Using GPAW with PBEsol, we looked for the number of layers at which HfSeS (C2/m) attains a minimum direct gap of 0.72 eV, accepting results within 0.01 eV. The crystal structures had been relaxed with r2SCAN+D3(BJ) before these calculations. Runs are available at 1, 2, 3 and 5 layers and at no other settings.

The first run, at 5 layers, gives 0.56 eV. Because the first run was already at a limit of the range and came out too low, the remaining choices all fall on one side. 3 layers was next in line and produced 0.59 eV. The direction was right, but the step was too small. A run at 2 layers gives 0.63 eV. We are closer now but not there yet, so we went on to 1 layer and found 0.72 eV. The result falls within the tolerance, so this setting is the one we keep.